For TiCoSi (P-62m), the question is which share of Si replaced by Ge gives a mean nearest-neighbour distance of 2.4684 Å, to within 0.0030 Å. It is answered with PBE calculations in the unnamed plane-wave code. Only the following settings can be calculated: 0, 33.3, 66.7 and 100 %.

At 66.7 %, the first result is 2.4222 Å.

This is too low, and one run does not show which way to move, so a second run is made at 0 %. It gives 2.4150 Å.

That moved away from the target. Going the other way, to 100 %, gives 2.4682 Å.

That meets the target of 2.4684 Å within the tolerance, and the search stops after three runs.